## A target effective electron mass among crystals that contain zinc

Which of 10 crystals that contain zinc has an effective electron mass of 0.45 mₑ, within 0.01 mₑ? To answer this, PBEsol calculations are run in Quantum ESPRESSO on one candidate after another. The minimum direct gap of each candidate, known from earlier calculations, is listed in the table below.

```
candidate,structure,minimum direct gap (eV)
ZnCd3Te4,Pm,0.69
K6ZnS4,P6_3mc,2.04
ZnAlAsSe,R3m,1.32
ZnCd2SeS2,Imm2,1.00
ZnP2O6,Cc,4.88
ZnAl2SnN4,Pm,0.79
Zn6BeHgS8,P3m1,1.19
Mg3ZnSe4,P3m1,1.87
ZnPb3Se2S2,Cm,1.38
NaZnBO3,C2/c,3.00
```

Earlier results suggest a useful rule for crystals that contain zinc: where the minimum direct gap is larger, the effective electron mass is mostly larger as well. The search followed this rule in choosing candidates.

1. For Zn6BeHgS8, the first candidate, the effective electron mass is 0.21 mₑ.
2. The value falls short of the target, and the search therefore moves to a larger minimum direct gap. For NaZnBO3, with a minimum direct gap of 3.00 eV, the result is 0.45 mₑ.

This value meets the target within the tolerance, so this crystal is the one being looked for.